Which of 14 crystals that contain carbon has an estimated Vickers hardness of 22.90 GPa, within 0.80 GPa, was determined by calculating the estimated Vickers hardness of the candidates one by one with PET-OMat-S in UPET.

Below, the mean nearest-neighbour distance known from earlier calculations is tabulated for each of the candidates.

| candidate | mean nearest-neighbour distance (Å) |
|---|---|
| SiC5N8 (R-3m) | 1.4514 |
| Si5Ge5SnC (Cm) | 2.2677 |
| SiGe3Sn3C (R3m) | 2.2790 |
| SnC3 (P-4m2) | 1.8058 |
| Si4GeC5 (I-4) | 1.9025 |
| Si7Ge3C2 (Cm) | 2.1090 |
| Si7GeC8 (P3m1) | 1.9015 |
| Si4Ge3C (P-43m) | 2.1584 |
| Si12SnC3 (P3m1) | 2.1103 |
| Si9C (Cm) | 2.1878 |
| Si4Ge4SnC (R3m) | 2.2975 |
| Si5SnC6 (P31m) | 1.9153 |
| Ge13C3 (Cm) | 2.2233 |
| Si6SnC7 (R3m) | 1.9060 |

The choice of the next candidate was based on earlier results for crystals that contain carbon, according to which a larger mean nearest-neighbour distance is mostly accompanied by a lower estimated Vickers hardness. The first candidate was Si4Ge4SnC, for which an estimated Vickers hardness of 5.44 GPa was obtained. A crystal with a smaller mean nearest-neighbour distance was required, since the result was too low. For SnC3, with 1.8058 Å, the calculation yielded 14.88 GPa. Since the value fell short of the target, SiC5N8, with a smaller mean nearest-neighbour distance of 1.4514 Å, was calculated next, yielding 23.20 GPa. This crystal matches the target of 22.90 GPa within the tolerance and was accordingly taken as the result of the search.